The candidates are 13 crystals of space group Cm, and the target is a minimum direct gap of 3.45 eV, within 0.10 eV. Calculations with r2SCAN in VASP 6.6.1 treat them one at a time. Geometries come from a separate, earlier relaxation with PBEsol.

The table gives the known mean atomic mass of every candidate.

```
candidate   mean atomic mass (u)
HfW2SnN4O4                  65.4
Al5GaAs6                    54.5
Al3GaIn2N6                  38.7
Mg3SnO4                     32.0
In4AsP3                     78.4
Al2GaN3                     27.6
ZrHfW2N4O4                  63.1
Al5GaP6                     32.5
HfTi3O8                     37.5
Al2GaSb2P                   66.4
Mg2ZnPbTe4                 103.9
Al5GaSb6                    77.9
AlGaInSb3                   96.1
```

For crystals of space group Cm, earlier results link a higher mean atomic mass with a smaller minimum direct gap in most cases, which indicates where to look next. The first candidate is Al2GaN3, with a minimum direct gap of 3.88 eV. A value that is too high calls for a higher mean atomic mass, so HfTi3O8, whose mean atomic mass is 37.5 u, is calculated next, giving 3.41 eV. The search therefore ends here, with this crystal as the one sought.